Screening of crystals that contain germanium for a target band gap

The task was to find which of 11 crystals that contain germanium had a band gap of 1.0 eV, within 0.1 eV. The band gap was calculated with PBE+D3(BJ) in CP2K for one candidate at a time. The crystal structures used here had been relaxed beforehand with PBEsol.

For all candidates, the mean atomic mass was already available, as shown in the table.

```
candidate   structure  mean atomic mass (u)
Ge3Sn3N8          P-6                    49
Si2GeN4            Pm                    26
Si2GeSn3N8         Pm                    43
K2Ge2I3Br3         Cm                    84
In2Ge2O7         C2/m                    44
Ge2SiN4            Cc                    33
GeSn3O8          Immm                    46
BaAlGeH          P3m1                    59
SiGe5N8         F-43m                    36
SiGe2SnO8        C2/m                    35
Si2Ge4Sn3C       Imm2                    71
```

For crystals that contain germanium, earlier results had shown that a higher mean atomic mass mostly went with a smaller band gap. The next candidate was chosen with this in mind. I started with In2Ge2O7, which gave 2.0 eV. The value was too high. The next candidate therefore had a higher mean atomic mass: BaAlGeH, with 59 u, which gave 0.7 eV. The value was too low. The next candidate therefore had a lower mean atomic mass: Ge3Sn3N8, with 49 u, which gave 0.9 eV. This matched the target of 1.0 eV, and the search was stopped.